# Screening crystals of three elements for a given Young's modulus

This brief looks among 12 crystals of three elements for one with a Young's modulus of 82 GPa, with a tolerance of 9 GPa. Runs use r2SCAN in the unnamed plane-wave code, one candidate at a time. I start from the volumes per atom of the candidates, which earlier calculations provide:

```
candidate,structure,volume per atom (Å³)
NbPO5,P4/nmm,12.14
LiCuS,P4_2/mmc,14.30
YScCu2,P4/mmm,18.87
TaWGe4,P4/mmm,15.54
Al3GaCo4,Im-3m,11.31
TiGeO4,Pmmm,9.89
Ge2SnN4,I-42d,12.41
TiAl2Cu,P-6m2,14.82
Y2AlIn5,I4/mmm,23.70
ScGaO3,P6_3cm,10.87
ScAlO3,R-3,10.03
Cu2RuMo,P4/mmm,13.11
```

Earlier results for crystals of three elements show that those with a larger volume per atom mostly have a lower Young's modulus. I use this to guide the choice.

The first candidate is TiGeO4, and its Young's modulus comes out as 330 GPa. Above the target, so the next candidate should have a larger volume per atom. YScCu2, at 18.87 Å³, gives 101 GPa. Too high. I pick Y2AlIn5, with a larger volume per atom of 23.70 Å³, and get 78 GPa. This crystal meets the target, which ends the search after three runs.